Among 10 crystals of four elements, the aim is one with an effective electron mass of 0.720 mₑ, within 0.050 mₑ. Candidates are calculated one after another with PBE in SIESTA.

Below is the band gap of each candidate, taken from earlier calculations.

| candidate | structure | band gap (eV) |
|---|---|---|
| ZrHf2SiO8 | Cmm2 | 2.494 |
| Al2CuAgSe4 | I-4 | 1.083 |
| K2YTe2F | Cmmm | 0.903 |
| NaLi3Nb4O12 | R3 | 3.874 |
| SrSn2PbO6 | P4mm | 0.426 |
| SiGeC2O8 | P1 | 4.050 |
| HfAl2SnO6 | P4/mmm | 1.670 |
| K3NaS2O8 | P-3m1 | 5.234 |
| ZrHfPb2O6 | I4/m | 2.192 |
| SrHfAl2O6 | P-3m1 | 2.692 |

Earlier results for crystals of four elements show that those with a larger band gap mostly have a larger effective electron mass. I used this to choose the candidates. ZrHfPb2O6 comes first. The calculation gives 0.305 mₑ. Too low. I moved to a larger band gap with SrHfAl2O6 (2.692 eV), which gives 1.387 mₑ. The last two results give a linear estimate of about 2.384 eV for the band gap. Among the remaining candidates, ZrHf2SiO8 is nearest at 2.494 eV. It gives 0.752 mₑ. This crystal is the one being sought, so the search ends after three runs.